At which biaxial strain in the (100) plane does the volume per atom of Si2GeSnO8 (Pm) come to 9.279 Å³, within 0.010 Å³? Calculations with SevenNet-l3i5 in SevenNet 0.13.0 answer this. Runs are available only at the following settings: -2.25, -1.5, -0.75 and 0 %.

Starting at 0 %, the calculation gives 9.483 Å³. So far the result is too high. It is known that stretching a crystal usually gives it more volume, which points the search toward -0.75 %. That run gives 9.414 Å³.

Drawing a straight line through the last two results puts the target near -2.22 %. The closest setting on offer is -2.25 %, and it gives 9.281 Å³. The result lies within the tolerance, and the search is finished.